### Setting the band gap of ZrI4 (C2/c) by adjusting the biaxial strain in the (001) plane

The aim of this search is to find the biaxial strain in the (001) plane at which the band gap of ZrI4 (C2/c) reaches 3.439 eV, within 0.006 eV. The question is answered with PBE0@PBE calculations in GPAW. The geometries were taken from an earlier relaxation with PBE+D3(BJ). For this question, the available settings are -2.25, -1.5, -0.75 and 0 %. Runs at any setting in between cannot be made.

The initial run is made at -0.75 % and gives 3.400 eV.

This is too low, and a single run does not show which way the setting should move, so a second run is made at 0 %. It gives 3.440 eV. This is within the tolerance, and the search ends here after two runs.